Which of 8 crystals that contain silicon has a minimum direct gap of 2.6 eV, within 0.1 eV? We calculate minimum direct gap for one candidate at a time, at the PBE+D3(BJ) level with CP2K 2026.2. As a starting point, the table below gives the volume per atom of each candidate from earlier calculations.

| candidate | volume per atom (Å³) |
|---|---|
| Si3GeSn2 (Imm2) | 25.2 |
| CdSiAs2 (I-42d) | 24.0 |
| SiC (R3m) | 10.3 |
| SiS2 (P4_2/nmc) | 20.3 |
| SnSiO4 (F222) | 17.1 |
| BaSiN2 (R3m) | 15.5 |
| MgSiO3 (R3c) | 8.5 |
| SiGeO4 (Cmmm) | 8.8 |

Earlier results for crystals that contain silicon indicate that those with a larger volume per atom mostly have a smaller minimum direct gap, which is used to guide the search.

1. The calculation for SiS2 comes first and returns 1.8 eV.
2. Since the value is too low, SnSiO4 is tried next, having a smaller volume per atom of 17.1 Å³. It yields 2.6 eV.

The result matches the target of 2.6 eV, so this crystal is the one sought.